Among 9 crystals that contain germanium, I search for a maximum zone-centre phonon frequency without LO shift of 350.1 cm⁻¹ within 20.0 cm⁻¹, using MACE-MPA-0 in MACE for one candidate after another.

I list below the volume per atom of each candidate, as known from earlier calculations.

```
candidate   structure  volume per atom (Å³)
SiGeSn2Se8       Pmmm                  26.0
Ge3P4            P31c                  22.2
GePbS2O2         Cmmm                  17.5
PdPt5SiGe2       Amm2                  15.4
GeSnSe4          Cmmm                  26.3
HfGeN2O          I4mm                  15.5
PdPt3SiGe3         Pm                  16.3
ZrHfGe2O8       I-4m2                  12.0
NaLaGe2O6       I-42m                  11.1
```

In earlier results for crystals that contain germanium, the maximum zone-centre phonon frequency without LO shift mostly falls as the volume per atom rises, so a larger volume per atom points to a lower maximum zone-centre phonon frequency without LO shift. I picked candidates on that basis.

HfGeN2O comes first, and its maximum zone-centre phonon frequency without LO shift is 800.8 cm⁻¹. Too high, so next comes SiGeSn2Se8 with a larger volume per atom of 26.0 Å³, giving 222.0 cm⁻¹. The last two results, joined by a straight line, suggest a volume per atom of about 23.7 Å³. I take Ge3P4 (22.2 Å³) as the nearest candidate left and get 358.8 cm⁻¹. It matches the target of 350.1 cm⁻¹, so the search ends with this crystal.